The aim of this search is an elastic constant C12 of 67.3 GPa within 2.0 GPa among 8 crystals of space group P-43m. The elastic constant C12 of each candidate was calculated individually with PBE in the unnamed code.

For reference, the candidates and their mean nearest-neighbour distance, known from earlier calculations, are:

| candidate | mean nearest-neighbour distance (Å) |
|---|---|
| Mg3ZnSe4 | 2.537 |
| SnC7 | 1.718 |
| Na3CuCl4 | 2.496 |
| Ag4SO | 2.136 |
| Cd3Sb2P4 | 2.704 |
| Zn3Sb2P4 | 2.583 |
| Na3CuI4 | 2.826 |
| NbAu3Se4 | 2.554 |

Among crystals of space group P-43m, a larger mean nearest-neighbour distance has mostly gone with a lower elastic constant C12 in earlier results, and I chose candidates accordingly.

The first candidate is Na3CuCl4, whose elastic constant C12 comes out as 20.2 GPa. To raise the result, I turned to Ag4SO, which has a smaller mean nearest-neighbour distance of 2.136 Å. Its result is 54.4 GPa. The value is below the target. Moving to a smaller mean nearest-neighbour distance, I calculated SnC7, whose mean nearest-neighbour distance is 1.718 Å, and found 146.0 GPa. The closest value I obtained was 54.4 GPa, for Ag4SO. Taken together with the rule used to guide the search, the results so far place the mean nearest-neighbour distance of the wanted crystal between 1.718 Å and 2.136 Å. Because none of the remaining untried candidates lies in that window, the search ends here without a match.